## Finding the strain along [1-100] under uniaxial stress at which Ti (hcp) reaches the wanted mean nearest-neighbour distance

At what strain along [1-100] under uniaxial stress does the mean nearest-neighbour distance of Ti (hcp) come to 2.950 Å, within 0.001 Å? The runs below, done with GFN1-xTB in tblite 0.8.0, answer this. Keep in mind that we can run it at 0, +0.5, +1 and +1.5 %, and at no other setting.

At +1.5 %, the first calculation gave 2.941 Å.

The first run was at one end of the available settings, and its result came out too low. That leaves only the settings on one side, so the next run used +0.5 %, which gives 2.950 Å.

That meets the target within the tolerance, so there was no need to go further. In all, the search used two runs.